**Matching a prescribed minimum direct gap within crystals that contain cadmium**

Calculations with SCAN in VASP, carried out for one candidate at a time, are used to find which of 12 crystals that contain cadmium has a minimum direct gap of 1.896 eV within 0.100 eV. A relaxation with r2SCAN preceded these calculations and supplied the crystal structures. The following table gives the known mean atomic mass of every candidate.

```
candidate,structure,mean atomic mass (u)
MgZnCd2O4,Cmc2_1,47.3
CdPb4Te4S,R3m,148.4
Cd2PbS3,P-3m1,88.0
MgCdPb2O4,P4mm,76.9
Cd4SeS3,C2/m,78.1
ZnCd5Te6,P31m,116.1
Ga2CdSe4,I-4,81.1
BeCd4Se5,I-4,85.4
V2CdO6,C2/m,34.5
CdS,zinc blende,72.2
MgCdPb2P4,I-4,84.4
CdCO3,R-3c,34.5
```

Among crystals that contain cadmium, a higher mean atomic mass has in earlier results mostly gone together with a smaller minimum direct gap, and the selection follows this relation.

The initial calculation, for Cd2PbS3, yields 1.657 eV. As the result falls short of the target, the next candidate has a lower mean atomic mass. This is Ga2CdSe4, at 81.1 u, which gives 1.820 eV. This crystal thus meets the target of 1.896 eV within the tolerance and ends the search after two runs.